### Screening crystals that contain nickel by longitudinal speed of sound

Among 13 crystals that contain nickel, we search for one whose longitudinal speed of sound is 4.76 km/s within 0.06 km/s. The candidates are calculated one by one with PET-OMAD-S, using UPET. The table below gives the volume per atom for each candidate, taken from earlier calculations.

| candidate | structure | volume per atom (Å³) |
|---|---|---|
| ZrNiRuSi2 | I-4m2 | 14.299 |
| AlNi | P4/mmm | 11.735 |
| ScNi | CsCl type | 15.198 |
| ZrHf3Ni4Sn4 | P-43m | 18.448 |
| TiNiSb | half-Heusler | 16.864 |
| Sc2NiPd | Heusler | 16.403 |
| ZrHfNi2Sn2 | P-4m2 | 18.507 |
| MgNi3B | Pm-3m | 11.147 |
| Al3Ni | P-6m2 | 14.187 |
| NbNi3 | I4/mmm | 11.911 |
| AlNi | Pmmn | 11.892 |
| NiCu3 | P-6m2 | 11.027 |
| K2NiCl4 | P4/mmm | 27.808 |

In crystals that contain nickel, as earlier results show, the longitudinal speed of sound mostly decreases as the volume per atom becomes larger. This served as our guide in the search. We start with ZrNiRuSi2, which gives 6.44 km/s. To bring the value down, we take ZrHf3Ni4Sn4, which has a larger volume per atom (18.448 Å³). This gives 4.67 km/s. The last result falls short, so we go to TiNiSb, where the volume per atom is smaller (16.864 Å³). The calculation gives 4.99 km/s. After three runs, the search ends without a match. The results so far and the rule that guided the search both point to a wanted crystal with a volume per atom between 16.864 Å³ and 18.448 Å³, but none of the candidates not yet tried falls in that range. The closest result was that of ZrHf3Ni4Sn4, at 4.67 km/s.